Searching crystals that contain aluminium for a target elastic constant C13

This exercise looks for an elastic constant C13 of 77 GPa, within 4 GPa, among 11 crystals that contain aluminium. Candidates are run one after the other with PET-OMat-S in UPET. The table below lists the formation energy of each candidate from earlier calculations.

| candidate | formation energy (eV/atom) |
|---|---|
| TaAl2Ni (I-4m2) | −0.22 |
| Al5Cu (R-3c) | 0.01 |
| Sc3Al3In5BN12 (P31m) | −0.72 |
| TaAlNiRu (P4mm) | −0.46 |
| TiAlCoRh (P4mm) | −0.74 |
| Al2Co2Cu3 (R3m) | 0.02 |
| Al2InSb3 (P3m1) | −0.12 |
| AlCo2Ge2 (P-3m1) | −0.30 |
| Al8Ge5B (R-3m) | 0.20 |
| CrAl2FeGe2 (P-4m2) | −0.15 |
| AlInSbN (P3m1) | −0.01 |

Earlier results for crystals that contain aluminium suggest a rule. Those with a higher formation energy mostly show a lower elastic constant C13, and this steers the choice.

First we calculate Al2InSb3: the elastic constant C13 is 25 GPa. The result falls short of the target. We pick a crystal with a lower formation energy, TaAlNiRu at −0.46 eV/atom, and obtain 179 GPa. Drawing a straight line through the last two results gives a formation energy of about −0.23 eV/atom for the target. Next, then, is TaAl2Ni (−0.22 eV/atom), with 100 GPa. A straight line through the last two results puts the target at a formation energy of about −0.15 eV/atom. Of those left, CrAl2FeGe2 comes nearest (−0.15 eV/atom), and it gives 76 GPa. This is the crystal the search was looking for.